The effective electron mass of Sc3In2N5 (R-3m) is to be brought to 0.574 mₑ, within 0.005 mₑ, by choosing the biaxial strain in the (0001) plane. Each run is a PBEsol calculation in VASP. The runs are restricted to -2.4, -1.2, 0, +1.2 and +2.4 %, and no other settings are available.

At +2.4 % the result is 0.648 mₑ. The first run, at the outermost setting, gave a value that is too high. With that, the search can only move in one direction. Next comes 0 %, with a result of 0.594 mₑ.

A straight line through the last two runs reaches the target at about -0.9 %. The nearest available setting is -1.2 %, which gives 0.573 mₑ. This is within the tolerance of the target, so the search ends here.